Which of the crystals of space group Imm2 has the wanted band gap

I wanted one of 11 crystals of space group Imm2 with a band gap of 0.912 eV, within 0.040 eV. The candidates were calculated one by one with LDA in VASP. Before these calculations, the structures had been relaxed with PBE, which is another method.

For each candidate, the mean atomic mass is already available:

| candidate | mean atomic mass (u) |
|---|---|
| TaNbBi2 | 173 |
| Fe2CoNi | 57 |
| Mg2ZnCd4HgTe8 | 112 |
| Si5Ge | 36 |
| ZnHg2Te3 | 142 |
| ZnCd4Se5 | 91 |
| Si4SnC5 | 29 |
| ZnCd4S5 | 68 |
| ZnCd4Te5 | 115 |
| CeZnCu | 90 |
| Ta2AsP | 117 |

Looking at earlier results for crystals of space group Imm2, those with a higher mean atomic mass tend to have a smaller band gap. I used that to pick candidates.

First up: ZnCd4Te5, with a band gap of 0.412 eV. Too low means going to a lower mean atomic mass. For Fe2CoNi (mean atomic mass 57 u) the result is 0.000 eV. Fe2CoNi went in the opposite direction to what the mean atomic mass suggested, so the mean atomic mass is only a rough guide. Since the result is below the target, I picked a crystal with a lower mean atomic mass, Si4SnC5 with 29 u, and got 0.900 eV. Si4SnC5 comes out at 0.900 eV, which is close enough to 0.912 eV. The search took three runs.